**Picking a crystal from indium vacancies by its defect formation energy**

I looked for a crystal among 15 indium vacancies with a defect formation energy of 4.8 eV, give or take 0.1 eV. Each candidate was calculated in turn with PET-OMat-S+D3(BJ) in UPET 0.3.1.

The table below gives the maximum shift of a host atom of each candidate, taken from earlier calculations.

| candidate | crystal structure | defect | max. shift of a host atom (Å) |
|---|---|---|---|
| In2HgTe4 | I-4 | In vacancy (site 1 of 2), cell of 34 atoms | 1.066 |
| AlIn3Sb2P2 | R3m | In vacancy (next to 1 P and 3 Sb), cell of 31 atoms | 0.585 |
| AlIn4As5 | R3m | In vacancy (site 1 of 4), cell of 29 atoms | 0.508 |
| In2BiSbTe6 | – | In vacancy (site 2 of 2), sheet, cell of 19 atoms | 2.521 |
| GaInSeS | P3m1 | In vacancy (next to 1 Ga and 3 S), cell of 31 atoms | 0.651 |
| YSc5In2N8 | R3m | In vacancy (site 2 of 2), cell of 47 atoms | 0.113 |
| GaInAg2S4 | I-4 | In vacancy, cell of 31 atoms | 0.238 |
| Ga3InP4 | R3m | In vacancy, cell of 31 atoms | 0.429 |
| Sc5In2N7 | C2/m | In vacancy, cell of 27 atoms | 0.110 |
| AlInSbAs | R3m | In vacancy, cell of 27 atoms | 0.422 |
| AlGa2InAs4 | R3m | In vacancy, cell of 31 atoms | 0.471 |
| Al2In2AsP3 | Cm | In vacancy (site 2 of 2), +0.5% biaxial strain in the (001) plane, cell of 47 atoms | 0.562 |
| Sc4In3N7 | R-3m | In vacancy (site 2 of 2), cell of 41 atoms | 0.143 |
| Ga3In3As5P | P3m1 | In vacancy (site 3 of 3), cell of 35 atoms | 0.519 |
| GaIn2Sb2As | Pm | In vacancy (site 2 of 4), cell of 23 atoms | 0.499 |

Among indium vacancies, a larger maximum shift of a host atom has mostly gone with a lower defect formation energy in earlier results, so I let that guide which candidate to try.

I began with the In vacancy in Ga3InP4 and got 3.4 eV.

Below the target, so I went to a smaller maximum shift of a host atom. The In vacancy in Sc5In2N7 (0.110 Å) gives 4.8 eV.

This crystal is the match, and the search is finished after two runs.